The task is to find, among 10 films with (11-20) faces, one with a density of states near the Fermi level of 0.30 states/eV per atom ± 0.06 states/eV per atom. The candidates are calculated one after another with PW91 in SIESTA 5.4.2.

The table below gives the mean nearest-neighbour distance of every candidate, taken from earlier calculations.

| candidate | crystal structure | film | mean nearest-neighbour distance (Å) |
|---|---|---|---|
| CoCu(11-20) | WC type | 3.7 Å | 2.35 |
| Ti4PdSi(11-20) | P-6m2 | 4.5 Å | 2.61 |
| Ti(11-20) | P6/mmm | 6.8 Å | 2.67 |
| Zr2CN(11-20) | R-3m | 8.2 Å | 2.22 |
| LuMg(11-20) | – | 10 Å, Lu at the surface | 3.22 |
| SiGe2Pb3(11-20) | P3m1 | 6.8 Å | 2.73 |
| IrRu(11-20) | R-3m | 4.1 Å | 2.55 |
| Lu2YMg3(11-20) | – | 10 Å, Y at the surface | 3.23 |
| NiAs(11-20) | – | 7 Å, Ni at the surface | 2.36 |
| Lu2Mg3Sc(11-20) | – | 10 Å, Sc at the surface | 3.18 |

Among films with (11-20) faces, earlier results show a common trend: the larger the mean nearest-neighbour distance, the higher the density of states near the Fermi level, in most cases. This trend directs the search.

The first candidate is LuMg(11-20). Its density of states near the Fermi level comes out as 1.39 states/eV per atom.

Since the value exceeds the target, we turn to a crystal with a smaller mean nearest-neighbour distance, IrRu(11-20) (2.55 Å). Its result is 1.20 states/eV per atom.

A candidate with a smaller mean nearest-neighbour distance should bring the value down. The next one is Zr2CN(11-20), whose mean nearest-neighbour distance is 2.22 Å, and it gives 0.27 states/eV per atom.

After three runs, Zr2CN(11-20) is found to meet the target with 0.27 states/eV per atom.